The question is which strain along [001] under uniaxial stress gives SiSn (Pmma) a volume per atom of 26.84 Å³, within 0.02 Å³. It was answered by calculations with r2SCAN in VASP. Calculations are available only at the following settings: -3, -2, -1 and 0 %.

The search begins at -2 %, which gives 26.74 Å³. The value so far is too low. Since stretching a crystal usually gives it more volume, the next setting to try is 0 %, which gives 26.96 Å³. A straight-line estimate through the last two runs lands at about -1.1 %. Since -1 % is the nearest available setting, that was run next, giving 26.84 Å³. That is close enough to the target of 26.84 Å³, and the search ends.